Here the biaxial strain in the (10-10) plane serves as the setting to be tuned. The goal is a minimum direct gap of 4.149 eV for AlN (wurtzite), within 0.010 eV, as calculated with revPBE in Elk 10.4.9. Structural relaxation preceded these calculations and was done with PBEsol. The available runs cover the settings -1.6, -0.8, 0, +0.8 and +1.6 %. No other setting can be run.

The first run, at 0 %, gives 4.212 eV. The result lies above the target. To find the direction, a second run follows at -1.6 %, giving 4.317 eV. Drawing a straight line through the last two points places the target near +0.96 %. At +0.8 %, the nearest setting, the result is 4.149 eV. This result lies within the tolerance, so the search ends here.